Which biaxial strain in the (11-20) plane gives SiC (R3m) a density of 3.27 g/cm³, within 0.01 g/cm³? Each run is an EDIP calculation in LAMMPS. Calculations can be done at -3, -1.5, 0, +1.5 and +3 % only.

Run 1 at +1.5 % yields 3.14 g/cm³. Current value: too low. It is known that stretching a crystal usually lowers its density. This points to -1.5 % as the next setting, and it gives 3.28 g/cm³. This meets the target within the tolerance, and no further runs are needed. An interpolation between runs gives about -1.29 % for exactly 3.27 g/cm³.